This study searches 9 crystals that contain cadmium for a band gap of 0.5 eV within 0.1 eV. Each candidate is evaluated in turn with PBEsol+U as implemented in Quantum ESPRESSO. All structures had been optimised with PBE before the present calculations.

Known values of the mean atomic mass for all candidates are summarised as follows.

```
candidate         mean atomic mass (u)
MgZn2CdO4 (Pm)                      41
CdTiO3 (R3c)                        42
CdZnS2 (R3m)                        60
CdTe (wurtzite)                    120
V2CdO6 (C2/m)                       34
Mg2Zn2CdO5 (R3m)                    37
ZnCdTe2 (R3m)                      108
ZnCdO2 (P3m1)                       52
Cr2CdS4 (spinel)                    49
```

Previous results for crystals that contain cadmium reveal an inverse correlation: those with a higher mean atomic mass mostly exhibit a smaller band gap. This informs the order of evaluation. For the first candidate, CdTiO3, the calculated band gap is 2.5 eV. As this exceeds the target, a crystal with a higher mean atomic mass is chosen next: CdTe, with 120 u, which gives 0.5 eV. The target is met by CdTe, at 0.5 eV, after two runs.